The biaxial strain in the (001) plane is to be found at which GeO2 (rutile) has a band gap of 1.48 eV, within 0.01 eV. Calculations are done with PBE in VASP. Runs are restricted to the settings -3, -2, -1 and 0 %.

The search begins at −2 %, which gives 1.38 eV. Too low. Since one run does not show which way to go, 0 % is tried next and gives 1.20 eV. A straight line through the two latest results meets the target at about −3.1 %. The setting −3 % is taken as nearest and gives 1.49 eV. The target of 1.48 eV is met within the tolerance. The search is complete after three runs.